Which of 10 crystals of space group Cm has a longitudinal speed of sound of 6.550 km/s, within 0.200 km/s? Candidates were calculated one at a time using PBEsol in VASP. The table below gives the known mean atomic mass for every candidate.

| candidate | mean atomic mass (u) |
|---|---|
| Na2MgSnSe3S | 57.2 |
| ZnInAgTe3 | 111.8 |
| Ga5SbAs4 | 77.0 |
| TaNbO5 | 50.6 |
| YScAlInN4 | 41.5 |
| ZrHfGe2O8 | 45.2 |
| CaMg2CdSe4 | 64.6 |
| Mg3Zn3Te2Se4 | 70.0 |
| Cd2TeS | 96.1 |
| YAl2GaN4 | 33.6 |

For crystals of space group Cm, earlier results indicated that the longitudinal speed of sound was mostly lower where the mean atomic mass was higher. The search made use of this.

The first candidate was CaMg2CdSe4, with a longitudinal speed of sound of 3.839 km/s.

To bring the value up, a lower mean atomic mass was needed. YAl2GaN4, at 33.6 u, was calculated and returned 7.260 km/s.

A straight line through the last two results put the target at a mean atomic mass of about 40.0 u. Of the remaining candidates, YScAlInN4 came nearest (41.5 u) and gave 7.686 km/s.

YScAlInN4 did not follow the rule of thumb: its result moved away from the target. The mean atomic mass alone was therefore not decisive, and further candidates were calculated. To bring the value down, a higher mean atomic mass was needed. Na2MgSnSe3S, at 57.2 u, was calculated and returned 3.419 km/s.

The last two results, joined by a straight line, indicated a mean atomic mass of roughly 45.7 u. The next candidate was ZrHfGe2O8 (45.2 u), giving 6.635 km/s.

This crystal satisfied the criterion, and the search was closed.